## Cd2SeS (P3m1): adjusting the biaxial strain in the (11-20) plane to reach a set volume per atom

For Cd2SeS (P3m1), we look for the biaxial strain in the (11-20) plane at which the volume per atom comes to 26.639 Å³, allowing a deviation of 0.030 Å³. Each run uses PBEsol in GPAW. Calculations are available only at the following settings: 0, +0.75, +1.5 and +2.25 %.

To start, we try 0 %, which gives 26.268 Å³. Recall that stretching a crystal usually gives it more volume. The value so far being too low, the next run takes +0.75 %, and the result is 26.442 Å³. Fitting a straight line to the last two results puts the target at roughly +1.60 %. Running at +1.5 %, the nearest setting, gives 26.622 Å³. This is within the tolerance, so the search ends.